### Biaxial strain in the (010) plane and the minimum direct gap of HfSnO4 (P2/c)

Target: a minimum direct gap of 3.353 eV ± 0.008 eV for HfSnO4 (P2/c), by adjusting the biaxial strain in the (010) plane. Calculations: PBE, VASP. The calculations can be run at -3.6, -2.4, -1.2 and 0 % and at no other settings.

The first run, at 0 %, gives 3.198 eV.

-2.4 % is tried next and gives 3.321 eV. It was the only direction left, because the first run used an extreme setting and its value was too low.

Still short of the target, so we continue in the same direction to -3.6 % and get 3.355 eV.

The result lies within the tolerance, and the search ends after three runs.

Between the runs, exactly 3.353 eV corresponds to about -3.53 %.